This entry determines, by calculations with PBEsol in GPAW 26.7.0, the biaxial strain in the (110) plane that brings the mean nearest-neighbour distance of BAs (zinc blende) to 2.0504 Å within 0.0010 Å. The settings open to calculation are restricted to -1, 0, +1 and +2 %.

A first run at 0 % gives 2.0674 Å. The search has so far produced a value that is too high. Because stretching a crystal usually moves its atoms apart, it proceeds to -1 %, where the result is 2.0505 Å. That result lies within the tolerance, and the search is complete.